### Finding the biaxial strain in the (001) plane that gives CaMgZn4As4 (P2/m) a desired density

Calculations with PET-OMAD-S in UPET are used to determine the biaxial strain in the (001) plane at which CaMgZn4As4 (P2/m) reaches a density of 5.391 g/cm³, allowing a deviation of 0.010 g/cm³. Calculations are available only at -3.6, -2.4, -1.2 and 0 %, so the answer can be given only in terms of these settings.

A first calculation at 0 % gives a value of 5.307 g/cm³.

The present value is too low. Given that stretching a crystal usually lowers its density, the appropriate step is towards -2.4 %, and the run at that setting returned 5.483 g/cm³.

From a straight line through the last two results, the target should be reached at about -1.1 %, and the run at the nearest available setting, -1.2 %, yields 5.396 g/cm³.

No further calculation is required, as this result already lies within the tolerance.